Searching crystals that contain sulfur for a wanted maximum zone-centre phonon frequency without LO shift

The task was to find a crystal with a maximum zone-centre phonon frequency without LO shift of 328 cm⁻¹, within 7 cm⁻¹, among 11 crystals that contain sulfur. Calculations used r2SCAN in the unnamed code, one crystal after another. The mean atomic mass did not need calculating. It was known for all candidates, as follows.

```
candidate   structure  mean atomic mass (u)
Cu2S         P4_32_12                 53.05
Cd4SeS3          Pmm2                 78.10
Mg3TeS2          P3m1                 44.11
HfSn3S8          R-3m                 65.92
Cd2TeS         P4/mmm                 96.12
SnPb3Se2S2       Pmmm                120.30
MgCdS2         P4/mmm                 50.21
AlWS4            Cmmm                 56.51
ZrS2         P4_2/nmc                 51.78
Zn2SeS          P-4m2                 60.45
Hg3TeS2          P3m1                132.25
```

We relied on a trend seen in crystals that contain sulfur. Where the mean atomic mass was higher, the maximum zone-centre phonon frequency without LO shift was mostly lower. The next candidate was picked on that basis. A first calculation on Zn2SeS gave a maximum zone-centre phonon frequency without LO shift of 285 cm⁻¹. This was too low. We picked Mg3TeS2, with a lower mean atomic mass of 44.11 u. The result was 377 cm⁻¹. A straight line through the last two results put the target at a mean atomic mass of about 52.81 u. Of the crystals left, Cu2S came nearest, with 53.05 u. It gave 324 cm⁻¹. This was the one. It met the target of 328 cm⁻¹, and the search ended after three runs.